# Matching a target in-plane stress in LiAgCl2 (Pmn2_1) by varying the biaxial strain in the (001) plane

For LiAgCl2 (Pmn2_1), an in-plane stress of -0.31 GPa is wanted, within 0.03 GPa. The biaxial strain in the (001) plane that gives it is found from SevenNet-l3i5 calculations in SevenNet. Calculations can be carried out at -1, -0.5, +0.5 and +1 %, and at no other settings.

At -0.5 %, a first value of -0.16 GPa is obtained.

The present value is too high. The side to search is set by a known relation: more stretching needs more tensile stress. Accordingly -1 % is used. It yields -0.32 GPa.

The result is close enough to -0.31 GPa, and the search is complete.

The exact target, -0.31 GPa, is expected at about -0.969 % by interpolation between the runs.